**Matching a required ionisation energy within films with (110) faces**

Which of 16 films with (110) faces has an ionisation energy of 4.51 eV within 0.10 eV? Candidates are calculated one at a time with HSEsol in VASP 6.6.1. Structural relaxation was done separately, with PBEsol, prior to these calculations. For each candidate, band gap is already available from earlier calculations:

<table>
<tr><th>candidate</th><th>crystal structure</th><th>film</th><th>band gap (eV)</th></tr>
<tr><td>AlN(110)</td><td>rock salt</td><td>7.2 Å</td><td>1.9</td></tr>
<tr><td>BaTe(110)</td><td>rock salt</td><td>9.8 Å</td><td>2.2</td></tr>
<tr><td>Ga2BiAs(110)</td><td>–</td><td>9 Å, As at the surface</td><td>0.4</td></tr>
<tr><td>ZnSnSb2(110)</td><td>I-42d</td><td>8.9 Å</td><td>0.5</td></tr>
<tr><td>AlSb(110)</td><td>zinc blende</td><td>8.7 Å</td><td>1.3</td></tr>
<tr><td>Zn5Te2S3(110)</td><td>–</td><td>10 Å, Te at the surface</td><td>2.0</td></tr>
<tr><td>In2AsP(110)</td><td>–</td><td>9 Å, P at the surface</td><td>1.5</td></tr>
<tr><td>K4NiPtH4(110)</td><td>P4/mmm</td><td>8.5 Å</td><td>1.0</td></tr>
<tr><td>NaCl(110)</td><td>rock salt</td><td>15.8 Å</td><td>5.7</td></tr>
<tr><td>GaCuSe2(110)</td><td>I-42d</td><td>5.9 Å</td><td>1.4</td></tr>
<tr><td>MgSiAs2(110)</td><td>I-42d</td><td>10.5 Å</td><td>1.5</td></tr>
<tr><td>MgZn2O3(110)</td><td>–</td><td>9 Å, Mg at the surface</td><td>2.3</td></tr>
<tr><td>LaTaO4(110)</td><td>C2/m</td><td>7.7 Å</td><td>5.7</td></tr>
<tr><td>SiO2(110)</td><td>I-42d</td><td>5.3 Å</td><td>5.9</td></tr>
<tr><td>ZnS(110)</td><td>–</td><td>10 Å, S at the surface</td><td>3.6</td></tr>
<tr><td>CsKSe(110)</td><td>half-Heusler</td><td>14.2 Å</td><td>2.4</td></tr>
</table>

Guide for films with (110) faces: a larger band gap mostly means a higher ionisation energy, according to earlier results.

LaTaO4(110) is calculated first. Its ionisation energy is 7.26 eV.

To bring the value down, a crystal with a smaller band gap is taken: BaTe(110), at 2.2 eV. Its result is 4.55 eV.

This crystal is the one sought. The search is complete.